# The mean nearest-neighbour distance of Co3Pt2Si10 (I4/mmm) as a function of biaxial strain in the (100) plane, with a search for a target value

Using r2SCAN in VASP 6.6.1, I searched for the biaxial strain in the (100) plane that gives Co3Pt2Si10 (I4/mmm) a mean nearest-neighbour distance of 2.3185 Å, within 0.0008 Å. I could only run the calculations at -1.5, -1, -0.5 and 0 %.

The first run, at 0 %, gives 2.3237 Å. So far the result is too high, and stretching a crystal usually moves its atoms apart. I therefore tried −0.5 % next and got 2.3180 Å. That is close enough to the target of 2.3185 Å, and the search ends here.